## Which of the crystals of space group C2/m that contain tin has the wanted mean nearest-neighbour distance

We want a crystal with a mean nearest-neighbour distance of 2.484 Å, to within 0.040 Å, from a list of 11 crystals of space group C2/m that contain tin. The calculations, with r2SCAN in the unnamed plane-wave code, go one candidate at a time. The mean atomic mass needs no new calculation, since it is known for every candidate. Here it is.

| candidate | mean atomic mass (u) |
|---|---|
| SnPb3Te4 | 156.3 |
| SiGeSn | 73.1 |
| Ba2Sn3O8 | 58.4 |
| Sn2Te5 | 125.1 |
| Si3SnO8 | 27.6 |
| SnPb3S4 | 108.6 |
| SnPb3 | 185.1 |
| GeSnTe2 | 111.6 |
| SnPb3Se4 | 132.0 |
| GeSnSeS3 | 61.1 |
| Ti5SnC6 | 35.8 |

In earlier results for crystals of space group C2/m that contain tin, the mean atomic mass and the mean nearest-neighbour distance have mostly risen together, so that a higher mean atomic mass meant a larger mean nearest-neighbour distance. The search follows this trend.

Starting with GeSnTe2, we find a mean nearest-neighbour distance of 3.010 Å. To bring the value down toward the target, we take Ba2Sn3O8, with a lower mean atomic mass of 58.4 u. Its result is 2.143 Å. Joining the last two results with a straight line points to a mean atomic mass near 79.3 u. The closest remaining candidate is SiGeSn, at 73.1 u, which yields 2.472 Å. With this, the target of 2.484 Å is met within the tolerance, and the search among the crystals is over.